The task is to find the pressure at which Zr3Al3C5 (P6_3/mmc) has a density of 5.156 g/cm³, within 0.008 g/cm³. Calculations with PET-OMat-S in UPET provide the answer. You can run the calculation only at 0, 1.5, 3, 4.5 and 6 GPa.

You start at 3 GPa and obtain 5.173 g/cm³. The current value is too high. From physics we know that pressure raises the density, so 1.5 GPa is the sensible next choice. It yields 5.135 g/cm³. None of the available settings works. The results for 1.5 GPa and 3 GPa enclose the target of 5.156 g/cm³, and both lie outside the tolerance. Of the two, 3 GPa comes closest with 5.173 g/cm³. A linear estimate places the target at about 2.3 GPa.